Question: what share of Se replaced by S gives HfPtSe4 (single layer) a lattice parameter a of 3.7109 Å, within 0.0070 Å? Runs at several settings with PBEsol in GPAW answer it. Possible runs are restricted to the settings 0, 12.5, 62.5, 87.5 and 100 %.

At 87.5 % the result is 3.5893 Å. Too low. One run alone does not tell which way to move, so a second run follows at 12.5 %, giving 3.6904 Å. The change went the right way, so we go on to 0 %. The result is 3.7106 Å. Since this lies within the tolerance, the setting is accepted and the search ends.